# Searching crystals that contain germanium for a target Debye temperature

Sought: a crystal among 14 crystals that contain germanium with a Debye temperature of 587.6 K, to within 20.0 K. Calculations use PET-OMAD-S in UPET, one candidate after another. The following values of volume per atom for the candidates come from earlier calculations.

```
candidate              volume per atom (Å³)
Si2Ge3Sn (Imm2)                        23.4
SrCuPdGe2 (I-4m2)                      18.7
Ti3VSi2Ge2 (Pmmm)                      14.5
Ru2SiGe (P3m1)                         12.9
Zr2WMoSi4Ge4 (Pmc2_1)                  15.4
Hf2SiGe (Pmmm)                         17.7
Ba2Ge5Sn (Amm2)                        25.7
Si3Ge2SnN8 (Pm)                        12.0
GeSn (zinc blende)                     28.5
Ba2SrAl3Ge3H3 (R3)                     20.1
Hg2GeSe4 (Aem2)                        26.0
Si2Ge3SnC6 (Cm)                        12.0
Si7Ge3Sn4 (R3m)                        24.2
SiGe4Sn (I-4m2)                        24.0
```

Among crystals that contain germanium, a larger volume per atom mostly goes with a lower Debye temperature, according to earlier results. The choice of candidate follows this.

The first calculation, for Ti3VSi2Ge2, gives 323.1 K. Too low, so the search moves to a smaller volume per atom. Si3Ge2SnN8, at 12.0 Å³, gives 590.0 K. This crystal meets the target within the tolerance, which ends the search.